Among 10 crystals of space group P3m1 that contain sulfur, we seek one with a longitudinal speed of sound of 3.9 km/s, allowing a deviation of 0.1 km/s. Each candidate is calculated separately with Stillinger-Weber, using LAMMPS 22 Jul 2025. The known mean atomic masses of the candidates are given in the table that follows.

```
candidate,mean atomic mass (u)
Zn5CdTeS5,60.60
Cd2HgS3,86.93
Hg4Te2SeS,146.07
Zn5CdTe3S3,76.52
Zn3HgSe2S2,77.35
Zn3HgS4,65.62
ZnHg2Te2S,125.64
CdZnS2,60.48
Zn5HgSe2S4,67.81
ZnCd5Se4S2,83.95
```

For crystals of space group P3m1 that contain sulfur, earlier results show that the mean atomic mass and the longitudinal speed of sound mostly move in opposite directions, with a higher mean atomic mass usually meaning a lower longitudinal speed of sound. This pattern guided which candidates were tried.

1. For Hg4Te2SeS, the first crystal tried, the result is 2.9 km/s.
2. Being below the target, this calls for a lower mean atomic mass. The next candidate is therefore ZnHg2Te2S, whose mean atomic mass of 125.64 u leads to 3.2 km/s.
3. Drawing a straight line through the two most recent results places the target near a mean atomic mass of 77.97 u. The nearest remaining candidate is Zn3HgSe2S2 (77.35 u), which yields 4.5 km/s.
4. That result is too high, so the next candidate is a crystal with a higher mean atomic mass: Cd2HgS3, whose mean atomic mass is 86.93 u. It gives 4.4 km/s.

The search therefore closed without finding a suitable crystal. Both the rule that guided it and the values obtained so far suggest a mean atomic mass between 86.93 u and 125.64 u, yet none of the candidates still untried lies within those bounds. The value for Cd2HgS3, 4.4 km/s, was the closest one reached.